We want a transverse strain of 0.4 % for InCd3 (Immm), within 0.1 %. The setting to change is the strain along [100] under uniaxial stress. All runs are PET-MAD-S 1.6 calculations in UPET. The available settings are -1.6, -0.8, +0.8 and +1.6 %. Runs at any other setting are not possible.

We begin with -1.6 % and obtain 0.7 %. With the value too high, and knowing that a crystal that is stretched in one direction usually shrinks across it, we choose +0.8 %. This run gives -0.4 %. A straight line through the last two runs reaches the target at about -0.95 %. The nearest available setting is -0.8 %. It gives 0.4 %. The result lies within the tolerance of the target value. We stop.

The following table collects the runs described above. The first run made is at the top.

\begin{tabular}{lr}
\hline
strain (\%) & transverse strain (\%) \\
\hline
-1.6 & 0.7 \\
0.8 & -0.4 \\
-0.8 & 0.4 \\
\hline
\end{tabular}